Tuning the uniaxial stress of MnGeO3 (R-3) by strain along [0001] under uniaxial stress

To establish the strain along [0001] under uniaxial stress at which the uniaxial stress of MnGeO3 (R-3) equaled -3.974 GPa to within 0.400 GPa, a series of PBEsol calculations was run in GPAW. Only the settings -2, -1, +1 and +2 % were available for the calculations.

The search began at -1 %, which gave -1.910 GPa.

The next step followed from the fact that more stretching needs more tensile stress. Given that the value so far was too high, -2 % was evaluated and produced -3.793 GPa. The result was accordingly accepted as matching the target of -3.974 GPa, and the search was stopped.